Using VASP at the PBEsol level, we looked for a crystal among 9 films with (0001) faces that contain rhodium whose work function is 5.4 eV, within 0.1 eV, one calculation at a time. The mean nearest-neighbour distance of each candidate is already known from earlier calculations:

```
candidate	crystal structure	film	mean nearest-neighbour distance (Å)
CuRh(0001)	–	8 Å, Rh at the surface	2.5234
Rh3Si2(0001)	P-3m1	15.1 Å	2.3918
Co2Rh3(0001)	–	11 Å, Co at the surface	2.5313
Rh(0001)	hcp	13.2 Å	2.6373
AlRh3(0001)	P6_3/mmc	6.5 Å	2.6131
NiRh2Si2(0001)	–	10 Å, Ni at the surface	2.3468
Co3Rh2(0001)	–	10 Å, Rh at the surface	2.4408
NiPtRh(0001)	–	13 Å, Rh at the surface	2.5361
CoRh2Si2(0001)	–	10 Å, Co at the surface	2.3542
```

Going by earlier results for films with (0001) faces that contain rhodium, candidates with a larger mean nearest-neighbour distance should mostly have a larger work function, so the choice is made on that basis. First up is CuRh(0001): its work function comes out at 5.6 eV. The result is above the target, so we moved to Rh3Si2(0001), whose mean nearest-neighbour distance is smaller at 2.3918 Å. It gives 4.8 eV. Below the target, hence a larger mean nearest-neighbour distance: Co3Rh2(0001), with 2.4408 Å, gives 5.4 eV. At 5.4 eV, Co3Rh2(0001) meets the target, and the search needed three runs.